### Matching a wanted density of states near the Fermi level within a set of crystals that contain silver

The target is a density of states near the Fermi level of 0.35 states/eV per atom, within 0.01 states/eV per atom. There are 9 crystals that contain silver to choose from. Each is calculated in turn with PBEsol in Quantum ESPRESSO. The crystal structures were relaxed beforehand with another method, LDA.

All candidates have a known mean atomic mass. The table gives these values.

| candidate | structure | mean atomic mass (u) |
|---|---|---|
| Mg2Cu3Ag | R-3m | 57.85 |
| In2CuAgPt4 | P4/mmm | 147.67 |
| AgPtMo2 | Pmm2 | 123.71 |
| In4Ag3 | I4/mmm | 111.84 |
| Zr2Ag | I4/mmm | 96.77 |
| AgAuSn2 | P-3m1 | 135.56 |
| Ag4HgRh2Si | R3m | 108.25 |
| InAgAuPd | F-43m | 131.52 |
| MnCoAgSn | F-43m | 85.11 |

We choose candidates using a trend in earlier results for crystals that contain silver. In these, the density of states near the Fermi level is mostly lower when the mean atomic mass is higher.

We start with Ag4HgRh2Si, which gives 0.51 states/eV per atom.

The value exceeds the target. AgAuSn2, whose mean atomic mass is higher at 135.56 u, is calculated next. It gives 0.34 states/eV per atom.

This crystal is the one we looked for. The search ends here.